Using PBEsol in SIESTA 5.4.2, we search for the biaxial strain in the (10-10) plane that gives Si3Ge4Sn (R3m) a density of 4.503 g/cm³, within 0.010 g/cm³. The choice is limited to -3.6, -2.4, -1.2 and 0 %, because runs were possible only at these settings.

The first run, at 0 %, gives 4.358 g/cm³.

Up to this point the value was too low. It is known that stretching a crystal usually lowers its density, so the search moved to −2.4 % and obtained 4.510 g/cm³. The difference from the target is within the tolerance, and the search was complete after two runs.